The volume per atom of crystals of space group Pmmm and the search for a wanted value

This section searches 11 crystals of space group Pmmm for one with a volume per atom of 9.722 Å³, to within 0.200 Å³. Candidates are calculated one at a time with PBEsol in GPAW.

The known values of the mean atomic mass for the candidates are collected in the following table.

| candidate | mean atomic mass (u) |
|---|---|
| HfSiGeSnO8 | 43.83 |
| Ti2NbAl12Mo | 38.02 |
| Hf2TaNbGe4 | 115.17 |
| SiGe2SnO8 | 35.00 |
| NiPdPtRu | 115.32 |
| Co3Pd | 70.80 |
| Al2GaInNi4 | 59.16 |
| Pd3Pt3Si2 | 120.08 |
| TiTaPtRu | 131.24 |
| MnFeCoPd | 69.03 |
| CoCu2Pt | 95.28 |

For crystals of space group Pmmm, it is known from earlier results that the mean atomic mass and the volume per atom mostly rise together: those with a higher mean atomic mass tend to have a larger volume per atom. This served as a guide in choosing.

The first calculation is made for Pd3Pt3Si2 and gives 14.178 Å³.

With the result too high, HfSiGeSnO8 is chosen next for its lower mean atomic mass of 43.83 u. It gives 10.691 Å³.

This is too high, so a crystal with a lower mean atomic mass is tried next: SiGe2SnO8, whose mean atomic mass is 35.00 u. It gives 9.752 Å³.

This crystal is therefore the one that was sought, found after three runs.